Target: an electron affinity of 1.70 eV, within 0.06 eV, among 12 films with (11-20) faces. Candidates are calculated one at a time with PBE in GPAW. The band gap of each candidate is known from earlier calculations:

```
candidate	crystal structure	film	band gap (eV)
CsGeBr3(11-20)	R3m	16.0 Å	2.04
AlInSbAs(11-20)	R3m	8.7 Å	0.92
SiGe5(11-20)	P3m1	4.0 Å, H-capped	1.88
LiNbS3(11-20)	R3c	9.5 Å	1.20
MgCdTe2(11-20)	P3m1	4.6 Å	2.55
Al2GaSbAs2(11-20)	P3m1	4.2 Å	1.67
MgZnO2(11-20)	R3m	8.2 Å	1.91
ZnCdSe2(11-20)	P3m1	6.3 Å	1.89
LiCl(11-20)	wurtzite	9.8 Å	5.87
CsMgICl2(11-20)	–	7 Å, I at the surface	3.46
AlIn2AsP2(11-20)	P3m1	8.3 Å	1.40
AlBAs2(11-20)	R3m	3.7 Å	1.48
```

The choice relies on earlier results for films with (11-20) faces: where the band gap is larger, the electron affinity is mostly smaller. The first candidate is CsGeBr3(11-20), with an electron affinity of 3.53 eV. A candidate with a larger band gap should bring the value down. The next one is LiCl(11-20), whose band gap is 5.87 eV, and it gives 1.69 eV. This crystal is the one sought. Search complete.